For AlGaB2N4 (Amm2), runs with SevenNet-l3i5+D3(BJ) in SevenNet were used to locate the strain along [100] under uniaxial stress that gives a mean nearest-neighbour distance of 1.692 Å ± 0.001 Å. Calculations are available only at the following settings: -1, 0, +1 and +2 %.

The search begins at +1 %, where the result is 1.699 Å. As stretching a crystal usually moves its atoms apart, and the value obtained so far was too high, the search continued with -1 %. The result was 1.692 Å. With this result the target of 1.692 Å is met within the tolerance, and the search ends.